### Finding the pressure that gives ZrTiPb2O6 (P4/mmm) the wanted mean nearest-neighbour distance

This entry searches for the pressure at which the mean nearest-neighbour distance of ZrTiPb2O6 (P4/mmm) is 2.163 Å, allowing 0.002 Å. PBE calculations in VASP 6.6.1 supply the values. The setup allows runs at 0, 2.5, 5, 7.5 and 10 GPa, with no settings in between or beyond these.

First run: at 0 GPa, the value is 2.174 Å. The value so far is too high. Since pressure usually brings the atoms closer together, the next run moves to 5 GPa, which gives 2.153 Å. Linearly, the last two runs point to about 2.6 GPa. The run at 2.5 GPa, as close as the settings allow, gives 2.163 Å. The result is within the tolerance, so no further runs are needed. The search took three runs in total.